**A crystal with a chosen effective electron mass among crystals that contain fluorine**

The task is to find which of 11 crystals that contain fluorine has an effective electron mass of 0.465 mₑ, within 0.030 mₑ. The effective electron mass is calculated for one candidate at a time, with PBEsol+D3(BJ) in GPAW. Earlier calculations give the band gap of each candidate. The table lists them.

```
candidate         structure  band gap (eV)
AgHF2                  R-3m            1.4
InHF2                P4/mmm            0.9
HgF2               fluorite            0.9
RbCdF3     cubic perovskite            3.0
NaSbF6                  R-3            5.3
NaF               rock salt            6.4
NaAsF6                  R-3            5.3
KCdF3      cubic perovskite            2.9
NaCdF3     cubic perovskite            2.4
LiF               rock salt            9.1
NaBiF6                  R-3            3.2
```

The candidates are crystals that contain fluorine. For such crystals that contain fluorine, earlier results link a larger band gap with a larger effective electron mass in most cases. The choice relies on this link.

A first calculation for NaAsF6 gives 1.005 mₑ.

The result is above the target. So a crystal with a smaller band gap comes next: InHF2, at 0.9 eV. It yields 0.282 mₑ.

Linear estimate: the target lies at a band gap of about 2.0 eV. Among those left, NaCdF3 is closest, with 2.4 eV. It gives 0.467 mₑ.

This is the crystal sought. The search is complete.